## Finding the strain along [0001] under uniaxial stress that gives ZrMoN2 (P-3m1) a target uniaxial stress

We look for the strain along [0001] under uniaxial stress at which ZrMoN2 (P-3m1) has a uniaxial stress of -5.91 GPa, within 0.70 GPa, using PET-OMat-S calculations in UPET. Calculations are available only at the following settings: -2, -1, +1 and +2 %.

A first calculation at -1 % yields -3.26 GPa. So far the result is too high. It is known that more stretching needs more tensile stress. The search therefore continues with -2 % and obtains -6.39 GPa. That falls within the tolerance, which ends the search. It took two runs in total. The runs, interpolated, give about -1.85 % as the setting for exactly -5.91 GPa.